Which pressure gives Sb (Pm-3m) a density of 6.974 g/cm³, within 0.009 g/cm³? Runs with PET-MAD-S 1.6 in UPET settle this. The available settings are 0, 0.5, 1 and 1.5 GPa. Runs cannot be performed anywhere else.

The first run, at 0 GPa, gives 6.909 g/cm³. So far the result is too low, and pressure raises the density. This points to 0.5 GPa, where we obtain 6.973 g/cm³. That is close enough to the target, so we stop here.